For NbSnO4 (Cmmm), the pressure is sought at which its mean nearest-neighbour distance comes to 2.024 Å, within 0.002 Å, by means of PBEsol calculations performed with VASP. Calculations are available only at 0, 3, 6 and 9 GPa, so the answer can be given only in terms of these settings.

The first setting tried is 0 GPa, which gives 2.034 Å. It is established that pressure usually brings the atoms closer together. As the value found up to this point is too high, the search continued at 3 GPa, where the calculation gave 2.025 Å. This falls within the tolerance around the target of 2.024 Å, so the search closes after two runs.